Searching crystals of space group P6_3 for a target density

Among 10 crystals of space group P6_3, the one with a density of 2.99 g/cm³, within 0.03 g/cm³, is sought. The density is calculated for one candidate at a time, with PBE in VASP.

The mean atomic mass of each candidate is available beforehand. It is shown here.

| candidate | mean atomic mass (u) |
|---|---|
| KAlGeO4 | 29.0 |
| KAlSiO4 | 22.6 |
| NaInGeS4 | 48.4 |
| RbLiSO4 | 26.9 |
| NaLiSO4 | 18.0 |
| Si3P4 | 29.7 |
| KLiSO4 | 20.3 |
| RbAlSiO4 | 29.2 |
| CsLiSO4 | 33.7 |
| NaAlSiO4 | 20.3 |

It has been found for crystals of space group P6_3 that, where the mean atomic mass is higher, the density is mostly higher as well. This guides the search.

The first choice is CsLiSO4, with a result of 3.30 g/cm³.

This is too high. So a crystal with a lower mean atomic mass is taken next: RbLiSO4, with 26.9 u. It gives 2.85 g/cm³.

From a straight line through the last two results, about 29.0 u is expected for the mean atomic mass. KAlGeO4 is nearest among those left, with 29.0 u. It gives 3.01 g/cm³.

The crystal sought has therefore been found.